What share of Ti replaced by Zr brings the volume per atom of HfTi3O8 (C2/m) to 12.699 Å³? We accept anything within 0.090 Å³ and find it with AM05 calculations in VASP. Keep in mind that runs are possible only at 0, 33.3, 66.7 and 100 %, and at no other setting.

A first run at 33.3 % gives 11.452 Å³.

The value is below the target, and one point doesn't show us the direction. A second run at 100 % gives 12.655 Å³. This result is close enough to the target of 12.699 Å³, which ends the search.